# The longitudinal speed of sound of crystals that contain palladium: a screening for a target value

Out of 10 crystals that contain palladium, one is sought whose longitudinal speed of sound equals 3.9 km/s within 0.1 km/s. The longitudinal speed of sound is computed candidate by candidate with PET-MAD-S 1.6 in UPET. The table below lists the volume per atom for each candidate. These values come from earlier calculations.

| candidate | structure | volume per atom (Å³) |
|---|---|---|
| BaZnPdSb2 | P4/nmm | 25.256 |
| LiGaPdH6 | P-31c | 8.633 |
| La2Pd2Bi | P4/mbm | 25.552 |
| Al3GaPd4 | R3 | 14.489 |
| In3Au2Pd | R3m | 22.182 |
| AgAuPd2Sn | P3m1 | 19.004 |
| HfPdGe2 | P4/mmm | 16.392 |
| PdPtSi2 | P2_1/m | 14.959 |
| SrPd2 | cubic Laves | 20.211 |
| Ag2PdSn | Pmn2_1 | 17.722 |

Among crystals that contain palladium, a larger volume per atom mostly goes with a smaller value of the longitudinal speed of sound, according to earlier results. The search uses this relation. La2Pd2Bi is calculated first. The result is 3.3 km/s. The result is below the target. Moving to a smaller volume per atom leads to In3Au2Pd, whose volume per atom is 22.182 Å³. The calculation gives 2.9 km/s. With In3Au2Pd, the value moved away from the target instead of toward it. The volume per atom does not account for everything. The search is continued. Since the result is too low, a candidate with a smaller volume per atom is chosen. HfPdGe2 has a volume per atom of 16.392 Å³ and gives 3.9 km/s. This crystal is therefore the one sought, and the search ends.